For AlB2N3 (Amm2), the pressure is varied until the band gap reaches 2.002 eV within 0.020 eV. Each run is a PBE+D3 calculation in CP2K 2026.2. The geometries come from an earlier relaxation with PBE+D3(BJ). Results are available for 0, 1, 2, 3 and 4 GPa, and nowhere in between.

At 0 GPa, the starting run gives 2.332 eV. A first run at the edge of the range gave a value that was too high. Because settings remain on one side only, 1 GPa is tried next. It gives 2.208 eV.

A linear estimate from the previous two runs gives about 2.7 GPa. Next comes 3 GPa, the nearest available setting, with 2.007 eV. With the target of 2.002 eV met within the tolerance, the search ends.